Which of the crystals that contain hydrogen comes closest to the target effective hole mass

We have been working through 10 crystals that contain hydrogen to find one with an effective hole mass of 5.562 mₑ, within 0.200 mₑ, by calculating the effective hole mass of each candidate in turn with r2SCAN+D3(BJ) in GPAW 26.7.0. The table below lists the band gap of the candidates, taken from calculations carried out earlier.

```
candidate           band gap (eV)
HBr (Cmc2_1)                 5.25
SrGaSiH (P3m1)               0.69
HO (P4_12_12)                4.99
Si2H2O3 (R-3)                6.95
CuSnH12N2O6 (P-1)            1.70
Au5HI4 (I4/mmm)              0.31
PHF2 (P2_12_12_1)            3.37
ZnCdH4O4 (P2/m)              2.58
K2CaH2Br2 (P4/mmm)           4.02
Mg3H4O5 (P-3m1)              4.99
```

Earlier results for crystals that contain hydrogen show that those with a larger band gap mostly also have a larger effective hole mass, and this was used to guide the choice of candidates. For PHF2, the first candidate, the effective hole mass turned out to be 1.151 mₑ. The result was too low. We therefore chose a candidate with a larger band gap, HBr with 5.25 eV, and obtained 1.186 mₑ. That was lower than wanted, so the search continued with Si2H2O3, which has a larger band gap at 6.95 eV. Its result was 5.624 mₑ. The target of 5.562 mₑ is therefore met by Si2H2O3, with a value of 5.624 mₑ, and three runs were needed to find it.